**Candidates from crystals that contain silicon with a target formation energy**

Among 11 crystals that contain silicon, a formation energy of -0.4089 eV/atom (tolerance 0.0800 eV/atom) is sought. Each candidate is calculated in turn with MACE-MPA-0 using MACE 0.3.16. Candidates and their volume per atom, from prior calculations:

```
candidate              volume per atom (Å³)
HfSiGe2O6 (P4/mmm)                    11.97
Ta5SiC6 (P31m)                        12.59
Cd2SiGeO6 (P2_1/c)                    10.12
WMo2Si6 (Immm)                        13.55
Zr3SiO8 (R-3m)                        10.58
ZrTiNi4Si4 (Cmmm)                     13.43
CoPtRu2Si4 (Pm)                       13.71
ZnSiSbAs (I2_12_12_1)                 25.19
ZnSiH2O4 (Pm)                          7.80
PdRuSiGe (P4mm)                       14.47
SiGe (Pm)                             21.70
```

Among crystals that contain silicon, a larger volume per atom mostly goes with a higher formation energy, according to earlier results. The search uses this.

Run 1 is HfSiGe2O6. Its formation energy is -2.0191 eV/atom. The value is below the target, so SiGe comes next. Its volume per atom, 21.70 Å³, is larger, and its result is 0.0087 eV/atom. The result exceeds the target. Next is a crystal with a smaller volume per atom, CoPtRu2Si4 (13.71 Å³), which gives -0.6261 eV/atom. A linear estimate from the last two results gives a volume per atom of about 16.44 Å³. The closest remaining candidate is PdRuSiGe (14.47 Å³), which yields -0.3581 eV/atom. This is the crystal sought, and the search ends.